# Searching crystals that contain thallium for a target effective electron mass

Which of 14 crystals that contain thallium has an effective electron mass of 0.609 mₑ, within 0.020 mₑ? The effective electron mass is calculated with r2SCAN in GPAW 26.7.0, one candidate at a time.

The band gap of each candidate is known from earlier calculations:

<table>
<tr><th>candidate</th><th>band gap (eV)</th></tr>
<tr><td>RbTlH2 (P4/mmm)</td><td>0.68</td></tr>
<tr><td>NaTlCl3 (Fm-3m)</td><td>1.06</td></tr>
<tr><td>TlPbI3 (Cmcm)</td><td>2.50</td></tr>
<tr><td>TlCl (rock salt)</td><td>2.63</td></tr>
<tr><td>CsTlCl3 (Fm-3m)</td><td>1.23</td></tr>
<tr><td>CaTlBr3 (cubic perovskite)</td><td>3.72</td></tr>
<tr><td>Ta2NbTl3B2O12 (Amm2)</td><td>2.34</td></tr>
<tr><td>KTlPb2I6 (C2/m)</td><td>2.60</td></tr>
<tr><td>LaTlS2 (R-3m)</td><td>2.32</td></tr>
<tr><td>TlCu2Br3 (Cmcm)</td><td>2.11</td></tr>
<tr><td>Tl2SnF6 (Fm-3m)</td><td>4.90</td></tr>
<tr><td>TlGeI3 (cubic perovskite)</td><td>0.34</td></tr>
<tr><td>Tl2SiF6 (Fm-3m)</td><td>5.30</td></tr>
<tr><td>Tl2CO3 (C2/m)</td><td>2.81</td></tr>
</table>

To choose among the candidates, we use what earlier results show for crystals that contain thallium: a larger band gap mostly comes with a larger effective electron mass.

We start with RbTlH2. Its effective electron mass comes out as 0.234 mₑ. Below the target. Next is Tl2CO3, with a band gap of 2.81 eV, which is larger. The calculation gives 0.495 mₑ. Through the last two results a straight line suggests a band gap near 3.74 eV. CaTlBr3, at 3.72 eV, is the nearest of the remaining candidates and gives 0.484 mₑ. For CaTlBr3 the value went the wrong way. This shows that band gap is only a rough guide, and the search continues. Since the value lies below the target, we take Tl2SnF6, whose band gap is larger at 4.90 eV. Its result is 0.622 mₑ. That matches the target 0.609 mₑ within the tolerance, and the search ends after four runs.